# Setting the density of MoS2 (P6_3/mmc) through adjustment of the biaxial strain in the (0001) plane

Using CP2K 2026.2 with LDA, a series of runs is made to locate the biaxial strain in the (0001) plane at which the density of MoS2 (P6_3/mmc) matches 5.276 g/cm³ to within 0.020 g/cm³. It should be borne in mind that the workflow permits runs at -2, -1, 0, +1 and +2 % alone.

The search begins at +2 %, where the value is 5.071 g/cm³.

The value so far is too low. Since stretching a crystal usually lowers its density, the next setting lies on the side this indicates, and +1 % gives 5.151 g/cm³.

Fitting a straight line to the last two results puts the target at roughly -0.6 %. The closest setting that can be used is -1 %, and it gives 5.316 g/cm³.

Since the target falls between the values at -1 % and +1 %, a run at 0 %, which sits between them, comes next. This gives 5.234 g/cm³.

None of the available settings gives a result within tolerance. The nearest is -1 %, at 5.316 g/cm³. The target, 5.276 g/cm³, lies between the results for the neighbouring settings -1 % and 0 %, and a straight line between these reaches it at about -0.5 %.